So here's the problem: of 11 crystals of space group C2/m, which one has a minimum direct gap of 3.369 eV, to within 0.100 eV? We'll compute the minimum direct gap one candidate at a time, with HISS in the unnamed code.

The table below lists the volume per atom for every candidate, taken from earlier calculations.

```json
[
  {"candidate": "Sc2Al2InN5", "volume per atom (Å³)": 10.24},
  {"candidate": "AlGa2Cu3O6", "volume per atom (Å³)": 10.49},
  {"candidate": "SnPb3Se4", "volume per atom (Å³)": 28.61},
  {"candidate": "SnPb3S4", "volume per atom (Å³)": 25.86},
  {"candidate": "Sc2Ga2InN5", "volume per atom (Å³)": 10.63},
  {"candidate": "Y2Sc2InN5", "volume per atom (Å³)": 12.76},
  {"candidate": "AlGa2Ag3O6", "volume per atom (Å³)": 11.53},
  {"candidate": "SnPb3Te4", "volume per atom (Å³)": 33.72},
  {"candidate": "AlGa2Au3O6", "volume per atom (Å³)": 11.57},
  {"candidate": "Y2C3N6", "volume per atom (Å³)": 12.61},
  {"candidate": "Nb2O5", "volume per atom (Å³)": 13.71}
]
```

Among crystals of space group C2/m, a larger volume per atom has mostly gone with a smaller minimum direct gap in earlier results, so we can use the volume per atom as a guide.

Let's begin with Y2Sc2InN5. Its minimum direct gap is 2.643 eV. Too low. We go to a smaller volume per atom and take Sc2Al2InN5, whose volume per atom is 10.24 Å³. That gives 3.866 eV. The linear estimate says a volume per atom of about 11.26 Å³. The best match left is AlGa2Ag3O6, with 11.53 Å³, and it comes out at 3.347 eV. Since the result is within the tolerance of the target value, this is the crystal we wanted.